Finding the share of In replaced by Ga that gives In4Sb3P (Cm) the wanted volume per atom

We seek the share of In replaced by Ga at which In4Sb3P (Cm) attains a volume per atom of 30.527 Å³ to within 0.300 Å³, determining it through PBEsol calculations in VASP. Because runs can be performed only at 0, 25, 50, 75 and 100 %, the discussion that follows is confined to these settings.

A calculation at 75 % provides the starting value of 27.719 Å³. Being too low, the value calls for a second run to find the direction, and at 100 % this yields 26.231 Å³. On a linear estimate the target lies at about 28 %, and at 25 %, the nearest setting available, one obtains 30.605 Å³. This value is within the tolerance of the target, so no further runs were needed, and the search was complete after three runs.